We search 12 crystals that contain magnesium for a maximum zone-centre phonon frequency without LO shift of 252.8 cm⁻¹, within 20.0 cm⁻¹, running PBEsol in the unnamed plane-wave code on a single candidate at each step. The table below collects the volume per atom of the candidates from earlier calculations.

\begin{tabular}{lr}
\hline
candidate & volume per atom (Å³) \\
\hline
MgO (P6\_3/mmc) & 11.1 \\
MgSiN2 (R-3m) & 8.4 \\
CsMgBr3 (P6\_3/mmc) & 32.0 \\
MgCd2Se3 (Cc) & 27.4 \\
MgGeBi2 (I-42d) & 34.0 \\
Mg2ZnCdO4 (P4mm) & 10.5 \\
Mg2ZnHgO4 (P4mm) & 11.3 \\
Mg3HgTe4 (P-43m) & 33.6 \\
MgSnAsP (R3m) & 26.2 \\
Mg2SiGeN4 (I-4) & 11.2 \\
MgSc2N (P6\_3/mmc) & 17.4 \\
MgS (wurtzite) & 22.5 \\
\hline
\end{tabular}

The search draws on earlier results for crystals that contain magnesium, which show that a larger volume per atom mostly comes with a lower maximum zone-centre phonon frequency without LO shift.

The search begins with Mg2ZnHgO4. Its maximum zone-centre phonon frequency without LO shift comes out at 556.0 cm⁻¹. This is too high, so the next candidate has a larger volume per atom: MgCd2Se3, at 27.4 Å³. It gives 282.7 cm⁻¹. A straight line through the last two results puts the target at a volume per atom of about 29.2 Å³. Of the remaining candidates, CsMgBr3 comes nearest (32.0 Å³) and gives 327.8 cm⁻¹. The value for CsMgBr3 departs from the target instead of approaching it, so the volume per atom alone does not guide the search reliably. Further candidates follow. Since the value is too high, the next choice is MgGeBi2, with a larger volume per atom of 34.0 Å³. The calculation returns 227.9 cm⁻¹. The last two results suggest, by a linear estimate, a volume per atom of about 33.5 Å³, so the next candidate is Mg3HgTe4 (33.6 Å³). Its result is 263.5 cm⁻¹. This crystal is the one the search looks for, so the search ends here.